# Search among crystals of four elements for a target band gap

Calculations with LDA (VWN) in FLEUR were made, one candidate at a time, to find which of 11 crystals of four elements had a band gap of 1.575 eV within 0.070 eV. Relaxation of the structures had been done with PBEsol, ahead of the calculations listed here. Known values of the mean atomic mass for the candidates were as follows:

| candidate | mean atomic mass (u) |
|---|---|
| CsTiICl2 (P4/mmm) | 76 |
| GdBi2ClO4 (P4/mmm) | 84 |
| CoCuAgSn (F-43m) | 87 |
| SrZrTeO2 (P4/mmm) | 68 |
| MgZn2SeS2 (P3m1) | 50 |
| Ti2NbAs2C (P3m1) | 58 |
| CaZn2Cd3S6 (P3m1) | 58 |
| BaCaTi2O6 (Fm-3m) | 37 |
| MnAgPtPb (F-43m) | 141 |
| ScAlIn2O6 (R3) | 40 |
| CuAg2Pd3Sn2 (Pmm2) | 104 |

Earlier results for crystals of four elements showed that those with a higher mean atomic mass mostly had a smaller band gap. This guided the choice of candidates.

The calculation for CaZn2Cd3S6, taken first, gave 1.250 eV. Too low, so the search moved to a lower mean atomic mass, choosing MgZn2SeS2 at 50 u. It gave 1.621 eV. The crystal sought had been found, after two runs.